# Which share of Se replaced by S gives BeSe (zinc blende) the electronic permittivity we want

The question here is at which share of Se replaced by S the electronic permittivity of BeSe (zinc blende) reaches 5.55, within 0.03. We answer it with r2SCAN calculations in the unnamed code. Only a fixed set of settings is available for runs, namely 0, 25, 50, 75 and 100 %.

Starting at 100 %, we get 4.94.

The first run already used the setting at one end of the range, and the result came out too low. That leaves only the settings on one side, so the next run uses 50 %, which gives 5.27.

From a straight line through the last two points, the target should be at roughly 8 %. At 0 %, the nearest setting, we get 5.57.

With that, the result is inside the tolerance and no further runs are needed.